Picking one of the crystals that contain nitrogen by its density

Here we ask which of 16 crystals that contain nitrogen comes within 0.5 g/cm³ of a density of 3.1 g/cm³. Calculations with PBEsol in VASP are run for one candidate after another.

Here is the mean atomic mass of each candidate, known before the search begins.

```
candidate         mean atomic mass (u)
BH8C2N (P-1)                       4.7
GaN (P6_3mc)                      41.9
Ga2InN3 (Cmmm)                    49.4
AlIn7N8 (P3m1)                    58.9
BN (CsCl type)                    12.4
SiH8N2F6 (Fm-3m)                  10.5
ZnSnN2 (P-4m2)                    53.0
YN (rock salt)                    51.5
CsN (P4/mmm)                      73.5
TaVN2 (P4/mmm)                    65.0
Ta4N3 (I4/mmm)                   109.4
Al3In5N8 (Cm)                     47.9
W2N (P-3m1)                      127.2
GaN (rock salt)                   41.9
BN (rock salt)                    12.4
GaAlN2 (Pmn2_1)                   31.2
```

Among crystals that contain nitrogen, a higher mean atomic mass usually goes with a higher density, according to earlier results. This helps us decide which candidate to try next.

We begin with GaN (rock salt), which gives 7.4 g/cm³.

That is too high, so next we take a crystal with a lower mean atomic mass: BH8C2N, whose mean atomic mass is 4.7 u. It gives 0.9 g/cm³.

The result is below the target. We therefore move to a higher mean atomic mass and try GaAlN2 (31.2 u), which gives 4.8 g/cm³.

The result is above the target. We therefore move to a lower mean atomic mass and try BN (CsCl type) (12.4 u), which gives 3.4 g/cm³.

That makes this crystal the one we wanted, and the search is done.